## Which of the films with (110) faces has the wanted ionisation energy?

Out of 13 films with (110) faces, which one has an ionisation energy of 4.9 eV (within 0.2 eV)? To find out, we calculated the ionisation energy for the candidates one after the other, using HSE06 in VASP 6.6.1. The geometries were relaxed first, using r2SCAN, and then kept fixed for these calculations. We start from the band gaps of the candidates, which were calculated before:

```
candidate     crystal structure    film  band gap (eV)
AuO(110)                 P2_1/c  14.0 Å           0.49
InSb(110)           zinc blende  11.7 Å           1.20
ZnSnAs2(110)              I-42d   4.1 Å           1.56
TiRhAs(110)        half-Heusler   8.2 Å           0.63
V2Zn2O7(110)               C2/m   5.0 Å           3.98
MgScGa(110)        half-Heusler   6.8 Å           0.18
ScAsO4(110)            I4_1/amd   7.1 Å           5.22
InN(110)            zinc blende  14.1 Å           0.91
ScN(110)            zinc blende  10.3 Å           2.40
CsCl(110)             CsCl type   5.6 Å           5.38
NaH(110)              rock salt   6.8 Å           3.84
ScInN2(110)              P4/mmm   4.6 Å           0.68
InCuSe2(110)              I-42d   4.1 Å           2.26
```

Among films with (110) faces, earlier results show that a higher ionisation energy is mostly found where the band gap is larger. This guided our choice.

We started with ScAsO4(110), which gives 9.0 eV.

Since this is too high, the next candidate should have a smaller band gap. We chose ScInN2(110) (0.68 eV) and got 4.1 eV.

Following a straight line through the last two points, the target should be at a band gap of roughly 1.42 eV. ZnSnAs2(110) (1.56 eV) is the closest remaining candidate, and it gives 5.5 eV.

From a straight line through the last two results, the target lies at a band gap of about 1.18 eV. The nearest candidate left is InSb(110), with 1.20 eV, giving 4.9 eV.

So this is the crystal we were looking for.